Biaxial strain in the (001) plane needed to reach a target in-plane stress in Sc2AlN3 (Immm)

We look for the biaxial strain in the (001) plane at which the in-plane stress of Sc2AlN3 (Immm) equals 5.077 GPa, allowing a tolerance of 1.000 GPa. The answer comes from calculations with CHGNet 0.3.0+D3(BJ) in the chgnet package. The data set covers the settings -3, -1.5, +1.5 and +3 % and no others.

The search starts at +3 %, and the value there is 10.027 GPa.

Because more stretching needs more tensile stress, a result that is too high tells us which side to search on. The next run uses +1.5 % and gives 5.050 GPa. That result is close enough to the target of 5.077 GPa, and no further runs are needed.